The task is to find which of 12 crystals of space group P4/mmm that contain sulfur has a maximum zone-centre phonon frequency without LO shift of 151 cm⁻¹, within 10 cm⁻¹. For this, the maximum zone-centre phonon frequency without LO shift of one candidate after another is calculated with MACE-MPA-0, using MACE 0.3.16.

Earlier calculations have provided the volume per atom of all candidates. They are collected in the following table.

```
candidate,volume per atom (Å³)
RuPbSO2,16.0
Y2NiSiS6,19.0
La2TiAlS6,20.8
BaPbSO2,20.5
Mg2SeS,19.3
CdSnS2,22.9
BaTiSO2,16.4
Na4OsSN2,17.2
Mg4As2S,22.2
GeSnS2,22.7
Cd2TeS,25.1
YTiSO2,14.6
```

From earlier results it is known that, for crystals of space group P4/mmm that contain sulfur, the maximum zone-centre phonon frequency without LO shift is mostly lower when the volume per atom is larger. This rule, which is limited to crystals of space group P4/mmm that contain sulfur, is followed here.

A value of 254 cm⁻¹ is obtained for Mg2SeS, the first candidate. A larger volume per atom should bring the value down, so GeSnS2 is chosen, with 22.7 Å³. Its result is 143 cm⁻¹. The target, 151 cm⁻¹, is met within the tolerance, so the search ends with this crystal after two runs.